Which of 11 crystals of space group C2/m has a minimum direct gap of 3.3 eV, within 0.1 eV? We calculate the minimum direct gap for one candidate at a time, with PBE in VASP. Each candidate's mean atomic mass is known beforehand:

\begin{tabular}{lr}
\hline
candidate & mean atomic mass (u) \\
\hline
Cs4RbF5 & 71 \\
Ba2TaBiO6 & 76 \\
Pb6Te5Se & 163 \\
Ta2Cu2O7 & 55 \\
SiGe4SnN8 & 39 \\
Bi4AsTe4I & 155 \\
Sb4Te3Se3 & 111 \\
Cd2P2O7 & 36 \\
AlInS3 & 48 \\
Zr3HfO8 & 48 \\
HfTi3O8 & 38 \\
\hline
\end{tabular}

Earlier results show that for crystals of space group C2/m the mean atomic mass and the minimum direct gap mostly move in opposite directions: a higher mean atomic mass, a smaller minimum direct gap. The choice follows this rule. Starting with AlInS3, we obtain a minimum direct gap of 0.9 eV. Since the value is too low, we pick Cd2P2O7, whose mean atomic mass is lower at 36 u. The result is 3.4 eV. The target of 3.3 eV is met, and the search ends with this crystal.